**Finding a crystal with a chosen Debye temperature among crystals that contain gallium**

Among 11 crystals that contain gallium, which one reaches a Debye temperature of 488.06 K, within 10.00 K? We calculate the Debye temperature with PET-OMat-S in UPET 0.3.1, candidate by candidate.

The mean atomic mass is available for all candidates:

```
candidate      structure  mean atomic mass (u)
GaCuHg2S4            I-4                 82.84
AlGaPN            Pmc2_1                 35.42
TaGaCd2As4          Pmm2                 96.90
YScGaN3             P3m1                 40.93
Sc4GaInN6           Pmmn                 37.37
YScGa2N4              Pm                 41.17
AlGa5As2N4            Cm                 48.46
AlGa2P2N           I-4m2                 40.40
AlGa2In3As3P3       P31m                 69.05
AlGaIn3As4P           Cm                 77.18
MgGaInO4            Imma                 38.98
```

For crystals that contain gallium, mean atomic mass and Debye temperature tend to move in opposite directions. A higher mean atomic mass mostly means a lower Debye temperature. This trend steers the search. We calculate YScGa2N4 first. Its Debye temperature is 390.82 K. Too low. The next choice is Sc4GaInN6, whose mean atomic mass is lower, at 37.37 u. Its result is 675.62 K. Drawing a straight line through the last two results gives about 39.87 u for the mean atomic mass. Of those left, AlGa2P2N (40.40 u) is nearest: 491.21 K. This is the crystal we were looking for. Its result matches the target, 488.06 K.